I ask which of 13 crystals of space group Imm2 has a volume per atom of 13.8 Å³, within 0.7 Å³, and calculate the volume per atom one candidate at a time with r2SCAN in VASP.

Below, the candidates are listed with their mean atomic mass, which is already known.

<table>
<tr><th>candidate</th><th>mean atomic mass (u)</th></tr>
<tr><td>InAu2Sb3</td><td>145.7</td></tr>
<tr><td>AlGaIn6Sb6P2</td><td>98.6</td></tr>
<tr><td>GaB2N3</td><td>22.2</td></tr>
<tr><td>TiNbMo2</td><td>83.2</td></tr>
<tr><td>AlIn2N3</td><td>49.8</td></tr>
<tr><td>Si5GeC4</td><td>26.1</td></tr>
<tr><td>TiWN2</td><td>64.9</td></tr>
<tr><td>InB2Sb3</td><td>83.6</td></tr>
<tr><td>ZrHfTi2O8</td><td>41.1</td></tr>
<tr><td>V2SeS</td><td>53.2</td></tr>
<tr><td>ScHfV2W2</td><td>115.5</td></tr>
<tr><td>Y2ScAlInN5</td><td>43.5</td></tr>
<tr><td>TiMoP2</td><td>51.4</td></tr>
</table>

I guide the selection by a trend seen in earlier results for crystals of space group Imm2: a higher mean atomic mass mostly comes with a larger volume per atom.

A first calculation for GaB2N3 yields 7.5 Å³. With the result below the target, I move to V2SeS, whose mean atomic mass of 53.2 u is higher. The calculation gives 14.3 Å³. I find the target of 13.8 Å³ met by V2SeS, with 14.3 Å³, after two runs.